The search covers 10 films that contain nickel and looks for a maximum atomic spin moment of 2.975 μB ± 0.100 μB. Each candidate gets its own PBE calculation in FLEUR MaX-R8.1. Each candidate already has a calculated density of states near the Fermi level. The values are these:

| candidate | crystal structure | film | DOS within 0.2 eV of the Fermi level (states/eV per atom) |
|---|---|---|---|
| MnNi3(111) | Cu3Au type | 4.1 Å | 1.12 |
| Ni3Pd2(001) | C2/m | 10.9 Å | 1.56 |
| Mg3Ni2O5(0001) | – | 11 Å, Ni at the surface | 0.36 |
| Mn2Fe3Ni5(110) | – | 9 Å, Mn at the surface | 0.88 |
| FeCoNi(001) | – | 12 Å, Fe at the surface | 0.92 |
| Fe2Ni(001) | I4/mmm | 5.6 Å | 1.03 |
| Ni2Pd(11-20) | – | 8 Å, Pd at the surface | 1.93 |
| CoNi(111) | – | 8 Å, Ni at the surface | 1.40 |
| AlCoNi3Pt(100) | – | 13 Å, Al at the surface | 1.14 |
| BeFeNi2(110) | P4/mmm | 5.4 Å | 0.73 |

In films that contain nickel, a higher density of states near the Fermi level usually comes with a smaller maximum atomic spin moment, according to earlier results. The search relies on this.

The first calculation treats Fe2Ni(001) and yields 2.825 μB. The result stays under the target. The next candidate, Mn2Fe3Ni5(110), has a lower density of states near the Fermi level (0.88 states/eV per atom) and gives 3.822 μB. By a straight line through the last two results, the target lies near a density of states near the Fermi level of 1.01 states/eV per atom. Closest among those left is FeCoNi(001) with 0.92 states/eV per atom, and it gives 2.887 μB. This crystal is the one the search looks for, and the search ends after three runs.